The maximum zone-centre phonon frequency without LO shift is to be calculated with SevenNet-0 in SevenNet 0.13.0, one crystal at a time, until one of 14 crystals that contain ruthenium is found with a value of 466.7 cm⁻¹, within 20.0 cm⁻¹. For each candidate, the table lists the mean nearest-neighbour distance obtained in earlier calculations.

\begin{tabular}{lrr}
\hline
candidate & structure & mean nearest-neighbour distance (Å) \\
\hline
Ca2HfRuO6 & P4/mmm & 2.15 \\
NiRu3Si4 & Pm & 2.42 \\
AlNiAgRu & F-43m & 2.64 \\
Sr3ZrRuO7 & I4mm & 2.17 \\
PtRuO4 & Cmmm & 1.98 \\
ZrRuPb2O6 & I4/m & 2.14 \\
CoNiPt4Ru2 & R-3m & 2.62 \\
TiRuPb2O6 & I4/m & 2.12 \\
Co2CuRu & C2/m & 2.52 \\
Al9Ru2 & P2\_1/c & 2.52 \\
Co2Ni2RuSi10 & R-3m & 2.32 \\
Ni2Pt12Ru & I4/m & 2.71 \\
CuRu & P4/mmm & 2.59 \\
Co2NiRu3 & P-3m1 & 2.48 \\
\hline
\end{tabular}

The choice of candidates is guided by a trend seen in earlier results for crystals that contain ruthenium: where the mean nearest-neighbour distance is larger, the maximum zone-centre phonon frequency without LO shift is mostly lower.

Co2CuRu is calculated first, and its maximum zone-centre phonon frequency without LO shift is 248.1 cm⁻¹. The value is too low, so the search turns to a smaller mean nearest-neighbour distance: Co2Ni2RuSi10, at 2.32 Å, gives 376.1 cm⁻¹. A linear estimate from the last two results places the target near a mean nearest-neighbour distance of 2.18 Å. The closest remaining candidate is Sr3ZrRuO7, with 2.17 Å, which yields 635.2 cm⁻¹. The search is concluded at this step. Given the rule that guided it and the values obtained, the mean nearest-neighbour distance sought lies between 2.17 Å and 2.32 Å. Among the candidates that have not been tried, there is none in this range. For comparison, the closest result was that of Co2Ni2RuSi10, at 376.1 cm⁻¹, after three runs in total.